Calculations with r2SCAN+rVV10 in VASP 6.6.1 are used to identify which of 11 crystals of four elements has a degree of spin polarisation near the Fermi level of 26.5 %, within 2.0 %. The candidates are treated one at a time. The crystal structures used here had previously been relaxed with PBEsol. The following table gives the mean atomic mass of every candidate, which is known in advance.

```
candidate           mean atomic mass (u)
BaNdV2O5 (P4/mmm)                     51
MnFeCo3Ni3 (P-4m2)                    58
HfTi2PbO6 (P4/mmm)                    58
LuTiAl2O6 (P4/mmm)                    37
FeCo3Ni3Pd (P-4m2)                    64
La2AlFeO6 (R-3)                       46
MnFeNiPt (P4mm)                       91
Fe2Co2Ni3Pd (Pmm2)                    64
CoAgPdSn (Pm)                         98
Sr2TiFeO6 (P4/mmm)                    37
Sr2NbRuO6 (C2/m)                      47
```

In earlier results for crystals of four elements, the mean atomic mass and the degree of spin polarisation near the Fermi level mostly move in opposite directions: a higher mean atomic mass goes with a lower degree of spin polarisation near the Fermi level. This is used to select candidates.

1. The first candidate is LuTiAl2O6, whose degree of spin polarisation near the Fermi level comes out as 100.0 %.
2. Since the value is too high, a candidate with a higher mean atomic mass follows, namely CoAgPdSn with 98 u. The calculation gives 26.6 %.

The result matches the target of 26.5 %, so this is the crystal that was looked for.